Target: a mean nearest-neighbour distance of 2.319 Å, within 0.020 Å, among 10 crystals that contain selenium. Calculations are PBE+D3(BJ) in Quantum ESPRESSO, one candidate per run. For each candidate I already have the mean atomic mass:

```
candidate      structure  mean atomic mass (u)
Bi4Se3              R-3m                   153
KSe3Cl               R3m                    62
Bi2Sb2Te3Se3          Pm                   128
GaIn3Se2S2          P3m1                    80
Cd4TeSeS2          I-42m                    90
GaCuSeS            P-6m2                    61
Bi6TeSe5            P3m1                   148
AlGaTl2Te2Se2        R3m                   115
GaAuTeSe             R3m                   118
Ga4Se3S             P3m1                    68
```

For crystals that contain selenium, earlier results suggest that when the mean atomic mass is higher, the mean nearest-neighbour distance is mostly larger as well. That guides my next pick. Candidate 1 is GaAuTeSe. Result: 2.539 Å. Above target. Next candidate: GaIn3Se2S2, mean atomic mass 80 u, which is lower. It gives 2.554 Å. The result for GaIn3Se2S2 moved away from the target, against the rule of thumb, so the mean atomic mass is not all that counts. To bring the value down I chose GaCuSeS, whose mean atomic mass of 61 u is lower. Its result is 2.324 Å. Close enough to 2.319 Å. This is the one.